**MgZnCdO3 (P3m1): the biaxial strain in the (11-20) plane for a given volume per atom**

This search looks for the biaxial strain in the (11-20) plane that gives MgZnCdO3 (P3m1) a volume per atom of 10.570 Å³ ± 0.020 Å³. The runs are made with r2SCAN in VASP 6.6.1. Results can be obtained at -2, -1, 0, +1 and +2 % only.

The first run, at 0 %, gives 10.701 Å³.

So far the value is too high. It is known that stretching a crystal usually gives it more volume. This points to -1 % as the next setting. The result is 10.579 Å³. This is within the tolerance. The search ends.